At which share of Ga replaced by Al does the band gap of Ga4Sb3P (P-43m) reach 0.24 eV, within 0.05 eV? r2SCAN calculations in the unnamed code are used to find out. Calculations are available only at 0, 25, 50, 75 and 100 %.

Starting from 75 % gives 0.70 eV. This is too high, and one run does not show which way to go. A second run at 50 % gives 0.50 eV.

A straight line through the last two results puts the target near 17 %. We run the nearest available setting, 25 %, and get 0.36 eV. A linear estimate from the last two points gives about 4 %. The closest setting available, 0 %, gives 0.22 eV. This is within the tolerance, so the search ends after four runs.

Below is a list of all runs, from first to last.

| share replaced (%) | band gap (eV) |
|---|---|
| 75 | 0.70 |
| 50 | 0.50 |
| 25 | 0.36 |
| 0 | 0.22 |